## Finding the pressure that gives HfTiPb2S6 (Pmm2) the minimum direct gap we want

Our goal here is a minimum direct gap of 0.60 eV for HfTiPb2S6 (Pmm2), within 0.02 eV. We vary the pressure and calculate each setting with PBE in GPAW. The settings we can actually compute are 0, 2, 4 and 6 GPa, and that is the full list.

Our first try is at 0 GPa, and it comes out at 1.11 eV.

Starting at an end of the range, we get a value that is too high. That leaves one direction to search in. 2 GPa comes next and gives 0.76 eV.

We move in the right direction, just not far enough. Next comes 4 GPa, and it gives 0.61 eV.

That is within the tolerance, so we stop here after three runs.